At which pressure does the lattice parameter c of LiSbO2 (P3m1) equal 4.61 Å, within 0.01 Å? PBE+D3 calculations in Quantum ESPRESSO are used to answer this. Runs are available at 0, 1, 2 and 4 GPa and at no intermediate or further settings.

Starting at 4 GPa, the calculated value is 4.52 Å. So far the result is too low. From physics, pressure usually shortens the lattice parameters. Accordingly, 1 GPa was run next, and it gave 4.65 Å. From the last two runs, a linear estimate gives roughly 1.9 GPa. The next run is therefore at 2 GPa, the nearest possible setting, and gives 4.61 Å. Since this is close enough to 4.61 Å, the search is complete.